Which of 11 crystals that contain oxygen has a Debye temperature of 726 K, within 10 K? Calculations in SevenNet 0.13.0 with SevenNet-l3i5+D3(BJ) answer this, one candidate after another.

The following table lists the volume per atom of the candidates. Each value is taken from earlier calculations.

```
candidate           volume per atom (Å³)
Al2PO5 (P-1)                       9.896
GdYSc2O6 (Pmn2_1)                 12.416
ScZnTlO4 (R3m)                    13.445
ScGaCu2O4 (P-3m1)                 11.886
YAl3O6 (R3)                        9.692
LuScO3 (R-3c)                     13.092
SnSiO4 (C2)                       17.354
NaLiTa2O6 (P4/mmm)                12.373
Na2HfZnO4 (C2/m)                  11.556
YScO3 (Pnma)                      12.319
HfZnO3 (C2/m)                     12.457
```

Among crystals that contain oxygen, a larger volume per atom mostly goes with a lower Debye temperature. Earlier results show this. We use it to choose the next candidate.

1. We start with Na2HfZnO4. The calculation gives 434 K.
2. The value lies below the target. So the next candidate should have a smaller volume per atom. We take YAl3O6, whose volume per atom is 9.692 Å³. The result is 728 K.

This is within the tolerance of the target. This crystal is the one we were looking for.